The task is to find, among 8 crystals of space group Fm-3m that contain molybdenum, one whose bulk modulus is 285.31 GPa within 4.00 GPa. Candidates are calculated one by one with r2SCAN, using VASP.

Values of the mean nearest-neighbour distance, known from earlier calculations, are available for all candidates and are gathered below.

```json
[
  {"candidate": "Ba2MnMoO6", "mean nearest-neighbour distance (Å)": 2.15},
  {"candidate": "VMo3", "mean nearest-neighbour distance (Å)": 2.69},
  {"candidate": "Ba2TiMoO6", "mean nearest-neighbour distance (Å)": 2.17},
  {"candidate": "WMo3", "mean nearest-neighbour distance (Å)": 2.74},
  {"candidate": "AlMo3", "mean nearest-neighbour distance (Å)": 2.71},
  {"candidate": "Ba2WMoO6", "mean nearest-neighbour distance (Å)": 2.17},
  {"candidate": "V3Mo", "mean nearest-neighbour distance (Å)": 2.62},
  {"candidate": "W3Mo", "mean nearest-neighbour distance (Å)": 2.74}
]
```

Within crystals of space group Fm-3m that contain molybdenum, earlier results show the bulk modulus mostly rising as the mean nearest-neighbour distance does, so that a larger mean nearest-neighbour distance points to a higher bulk modulus. This guides the selection.

A first calculation, for V3Mo, yields a bulk modulus of 213.40 GPa. The result lies below the target. The next candidate therefore has a larger mean nearest-neighbour distance, namely WMo3 at 2.74 Å, and gives 284.52 GPa. Since this falls within the tolerance, the search is complete and this crystal is the answer.